### Looking among crystals of space group R-3m for one with a given heat capacity at 300 K

Here 11 crystals of space group R-3m are screened for a heat capacity at 300 K of 23.92 J/(K·mol of atoms), with a tolerance of 0.40 J/(K·mol of atoms), by calculating one candidate after the other with r2SCAN in VASP. From earlier calculations, the mean nearest-neighbour distance of each candidate is already known:

| candidate | mean nearest-neighbour distance (Å) |
|---|---|
| ScInTe2 | 3.06 |
| InBiTe2 | 3.21 |
| ZrAl2B6 | 1.99 |
| GaSb | 2.57 |
| Ir | 2.71 |
| Pd | 2.76 |
| Zr2AlB6 | 2.01 |
| CoPdO2 | 1.92 |
| Rh | 2.68 |
| Cu | 2.53 |
| CoPtO2 | 1.92 |

In earlier results for crystals of space group R-3m, those with a larger mean nearest-neighbour distance have mostly had a higher heat capacity at 300 K as well, and this guides the choice here.

For the first candidate, CoPdO2, the calculated heat capacity at 300 K is 17.77 J/(K·mol of atoms). As the result lies below the target, the search continues with Rh, where the mean nearest-neighbour distance is larger at 2.68 Å, and obtains 25.03 J/(K·mol of atoms). The last two results, joined by a straight line, suggest a mean nearest-neighbour distance of about 2.56 Å. That makes GaSb the next choice, with 2.57 Å, and it returns 23.97 J/(K·mol of atoms). This is the one we were after, which ends the search after three runs.